Among 14 crystals of three elements, we look for one whose minimum direct gap equals 1.3 eV to within 0.2 eV. The minimum direct gap is calculated with LDA in CP2K, one candidate after another. From earlier calculations we already know the mean nearest-neighbour distance of each candidate, as listed in the following table.

```
candidate,structure,mean nearest-neighbour distance (Å)
YInN2,R-3m,2.3573
AlSbO3,P4mm,1.8937
B4AsN3,P-43m,1.6725
ZrZnO3,R3c,1.9915
SiGeO4,F-43m,1.6134
Si5GeP8,Cc,2.2324
MoAsBr,R3m,2.5422
ScAlO3,I4/mcm,1.8855
CuBiO2,Pma2,1.9728
AlGa3P4,R3m,2.3405
ScGaS3,P3m1,2.3295
Al3InAs4,P-4m2,2.4630
ZrSiO4,F-43m,1.6678
AlGa5N6,P31m,1.9105
```

Since earlier results for crystals of three elements mostly pair a larger mean nearest-neighbour distance with a smaller minimum direct gap, we can use the mean nearest-neighbour distance to steer the search among these candidates.

For the first candidate, ZrZnO3, the minimum direct gap comes to 3.8 eV. This is too high, so a crystal with a larger mean nearest-neighbour distance is chosen next: MoAsBr, with a mean nearest-neighbour distance of 2.5422 Å. It gives 0.7 eV. A linear estimate from the last two results places the target near a mean nearest-neighbour distance of 2.4356 Å. Among those left, Al3InAs4 comes closest with 2.4630 Å, and the calculation gives 1.3 eV. This crystal thus meets the target of 1.3 eV within the tolerance, and the search is complete after three runs.